At which share of Sr replaced by Ca does the volume per atom of SrSi2 (I4_1/amd) hit 21.0 Å³, within 0.1 Å³? We find out by running PET-OMAD-S calculations in UPET. The settings available for runs are 0, 25, 50, 75 and 100 %, and only those.

Starting point: 25 %, which gives 21.5 Å³. Since the result is too high and a single run gives no direction, we add a run at 75 %, which gives 20.5 Å³. A linear estimate from the last two points puts the target near 50 %, so we run the closest setting, 50 %, and get 21.0 Å³. That is inside the tolerance, so the search stops here after three runs.